Among 13 crystals that contain silver, we look for a mean nearest-neighbour distance of 2.66 Å with a tolerance of 0.02 Å. The mean nearest-neighbour distance of each candidate is calculated with PET-MAD-S 1.6 in UPET 0.3.1, one at a time.

The table below lists the mean atomic mass of each candidate, which is already known.

| candidate | structure | mean atomic mass (u) |
|---|---|---|
| Rb2TaAgS4 | Fddd | 73.50 |
| CuAgAu4Sn6 | P3m1 | 139.30 |
| Li2AgSn | F-43m | 60.12 |
| K2AgSbS4 | Fddd | 54.51 |
| GaAgO2 | R-3m | 52.40 |
| Cu2AgSn | Pm | 88.42 |
| Cs2LaAgCl6 | Fm-3m | 72.53 |
| Sc3AgN | Pm-3m | 51.35 |
| Cs2AgPdF6 | Fm-3m | 59.41 |
| KAg2PS4 | I-42m | 51.76 |
| TiAg3 | Imm2 | 92.87 |
| In4Ag5Sn | Cm | 111.73 |
| LiGaAg2 | Heusler | 73.10 |

The choice is guided by earlier results for crystals that contain silver. In these, the crystals with a higher mean atomic mass mostly also have a larger mean nearest-neighbour distance. The first candidate is TiAg3. Its mean nearest-neighbour distance comes out as 2.80 Å. Too high. Following the rule of thumb, we pick Rb2TaAgS4, with a lower mean atomic mass of 73.50 u. The result is 2.61 Å. The value is short of the target, so a crystal with a higher mean atomic mass comes next. For Cu2AgSn, with 88.42 u, the result is 2.67 Å. The value is within the tolerance. This crystal is therefore the one sought, and the search ends after three runs.